Target: an effective hole mass of 0.8 mₑ, within 0.1 mₑ, for one of 12 crystals of three elements. Calculations are done one at a time with GLLB-SC in GPAW 26.7.0. Geometries come from an earlier relaxation with PBEsol.

The table below gives the band gap of the candidates as found in earlier calculations.

```
candidate  structure  band gap (eV)
Ga3BP4         P-43m          1.827
SrMgF4          R-3m         11.421
Pb3Te2S       I4/mmm          0.715
Si3CO8            C2          9.877
SrPb2F6        P-3m1          7.669
Si3GeSn2       I-4m2          0.575
Zn3P2O8       P2_1/c          6.431
PbSb2O6        P-31m          3.408
HfTiO4          Cmmm          4.267
ZnGeN2          R-3m          1.800
SnSiO4          Cmmm          4.488
B3AsP2         I-4m2          1.588
```

Guide for the choice: in earlier results for crystals of three elements, band gap and effective hole mass mostly rise together.

1. For Si3GeSn2, taken first, the effective hole mass is 0.1 mₑ.
2. The result is below target. Next comes Ga3BP4, whose band gap is larger at 1.827 eV, and it gives 0.3 mₑ.
3. The last two results, joined by a straight line, point to a band gap of about 4.957 eV. Taking SnSiO4, at 4.488 eV, gives 1.6 mₑ.
4. On a linear estimate, the required band gap is about 2.850 eV. The nearest remaining crystal, PbSb2O6 with 3.408 eV, gives 0.8 mₑ.

It meets the target of 0.8 mₑ. This is the crystal sought.